**Determination of the pressure that sets the mean nearest-neighbour distance of Al2Ru (I4/mmm)**

This section determines the pressure for which Al2Ru (I4/mmm) has a mean nearest-neighbour distance of 2.582 Å, with a tolerance of 0.003 Å. The calculations were done with VASP at the PBEsol level. Permitted settings for the runs: 0, 5, 10, 15 and 20 GPa.

Run 1 at 5 GPa gives 2.562 Å. The current result is too low. Since pressure usually brings the atoms closer together, the next run uses 0 GPa, on the side this indicates. It gives 2.582 Å. The deviation from the target is within the tolerance, which ends the search.